**Which of the sheets that contain sulfur has the wanted interlayer binding energy?**

We look for a crystal with an interlayer binding energy of 0.21 J/m², within 0.01 J/m². There are 9 sheets that contain sulfur to choose from. Each candidate is calculated on its own, with LDA in GPAW.

Here is the layer spacing for each candidate, taken from earlier calculations.

| candidate | form | layer spacing (Å) |
|---|---|---|
| HfTeS | parallel, Te over S | 6.85 |
| NbS2 | turned 180°, S over S | 6.34 |
| GeSeS | turned 180°, S over Ge | 5.69 |
| WSeS | parallel, S over Se | 6.96 |
| Ga2SeS | turned 180°, S over Ga | 7.77 |
| TaS2 | turned 180°, S over Ta | 5.98 |
| SnS2 | turned 180°, S over a deeper S | 5.71 |
| In2SeS | parallel, S over In | 8.01 |
| WS2 | parallel, S over a hollow | 6.06 |

We use a trend from earlier results. In sheets that contain sulfur, a larger layer spacing usually comes with a lower interlayer binding energy.

The search begins with SnS2, which gives 0.17 J/m². This falls short. We try GeSeS, with a smaller layer spacing of 5.69 Å. It gives 0.21 J/m². This value is close enough to 0.21 J/m². We have found our crystal.